Among 9 crystals that contain niobium, a crystal with a maximum zone-centre phonon frequency without LO shift of 224 cm⁻¹, within 20 cm⁻¹, is sought. Candidates are calculated one after the other with revPBE in SIESTA 5.4.2.

The following table lists the mean nearest-neighbour distance of the candidates, taken from earlier calculations.

| candidate | mean nearest-neighbour distance (Å) |
|---|---|
| Na2LiNbO4 (P-6m2) | 2.0666 |
| KNbO3 (R3m) | 2.0787 |
| NaNbO3 (R3m) | 2.0471 |
| Ta2Nb (CdI2 type) | 2.9871 |
| TaNbP2 (Imm2) | 2.5452 |
| TaNbSb2 (Imm2) | 2.8277 |
| Ta2NbC3 (P-6) | 2.1729 |
| TaNb (CsCl type) | 2.8842 |
| TaNb2C3 (R32) | 2.2772 |

In choosing candidates, use is made of earlier results for crystals that contain niobium, in which a lower maximum zone-centre phonon frequency without LO shift was mostly found where the mean nearest-neighbour distance was larger.

A first calculation was made for KNbO3, giving 591 cm⁻¹.

That is too high, so the next candidate should have a larger mean nearest-neighbour distance: TaNbSb2, with a mean nearest-neighbour distance of 2.8277 Å. It gives 222 cm⁻¹.

This is the crystal that was looked for, and no further candidates are examined. In total, two runs were required.